Locating the strain along [100] under uniaxial stress at which AlGa2SbAs2 (Imm2) reaches a set volume per atom

The question for AlGa2SbAs2 (Imm2) is which strain along [100] under uniaxial stress gives a volume per atom of 24.55 Å³ within 0.02 Å³. Runs with PET-OMAD-S in UPET 0.3.1 settle it. Calculations can be done at -2.25, -1.5, -0.75 and 0 % only, which sets the resolution of the answer.

At 0 %, the first result is 24.71 Å³. The value so far is too high. Since stretching a crystal usually gives it more volume, the next run moves to -1.5 %. It gives 24.52 Å³. With the target bracketed by -1.5 % and 0 %, we choose -0.75 % in between and obtain 24.61 Å³. The search ends without a match. Settings -1.5 % and -0.75 % are neighbours, and their results enclose 24.55 Å³, yet both fall outside the tolerance. Closest is -1.5 % at 24.52 Å³. Linear interpolation puts the target near -1.25 %.